Among 11 crystals that contain magnesium, we looked for one with a band gap of 1.857 eV, within 0.200 eV. The band gap was calculated with PW91 in GPAW, candidate by candidate. We did not relax the structures here. That had been done earlier with PBE. The mean atomic mass did not need calculating. It was known for all candidates, as follows.

```json
[
  {"candidate": "Mg2TeS", "structure": "Cm", "mean atomic mass (u)": 52},
  {"candidate": "MgO", "structure": "rock salt", "mean atomic mass (u)": 20},
  {"candidate": "Mg4TeSeS2", "structure": "Pm", "mean atomic mass (u)": 46},
  {"candidate": "MgZnSe2", "structure": "P3m1", "mean atomic mass (u)": 62},
  {"candidate": "MgHgS2", "structure": "R3m", "mean atomic mass (u)": 72},
  {"candidate": "Mg2Zn2TeSeS2", "structure": "Pm", "mean atomic mass (u)": 56},
  {"candidate": "Mg2Zn2AgAu", "structure": "P-6m2", "mean atomic mass (u)": 81},
  {"candidate": "MgGeO3", "structure": "C2/c", "mean atomic mass (u)": 29},
  {"candidate": "Mg2ZnCdAgAu", "structure": "P-6m2", "mean atomic mass (u)": 89},
  {"candidate": "MgSiO3", "structure": "C2/c", "mean atomic mass (u)": 20},
  {"candidate": "Mg3CdHg2Te6", "structure": "Pm", "mean atomic mass (u)": 113}
]
```

For crystals that contain magnesium, earlier data linked mean atomic mass and band gap. A higher mean atomic mass mostly came with a smaller band gap. That guided which candidate we tried.

The search began with Mg2ZnCdAgAu, which gave 0.000 eV.

The result was below the target. We chose Mg2Zn2TeSeS2, whose mean atomic mass was lower at 56 u. It gave 1.022 eV.

Fitting a straight line to the last two results gave a mean atomic mass of about 29 u. The next run was on MgGeO3, with 29 u. The value was 2.917 eV.

A straight line through the last two results put the target at a mean atomic mass of about 44 u. Of the crystals left, Mg4TeSeS2 came nearest, with 46 u. It gave 1.952 eV.

This was the crystal we were looking for. The search stopped.